The question is at which pressure the mean nearest-neighbour distance of NbIrRu2O8 (Imm2) reaches 1.933 Å, within 0.001 Å. Calculations with PBEsol in the unnamed code provide the answer. Only the settings 0, 2.5, 5 and 10 GPa can be examined, as the runs are restricted to these values.

Starting at 0 GPa, the calculation gives 1.956 Å. It is known that pressure usually brings the atoms closer together. As the result so far was too high, the search continued with 5 GPa, yielding 1.944 Å. The straight line connecting the two latest results crosses the target at about 9.6 GPa, and the nearest available choice, 10 GPa, gives 1.933 Å. This lies within the tolerance, and the search ended there.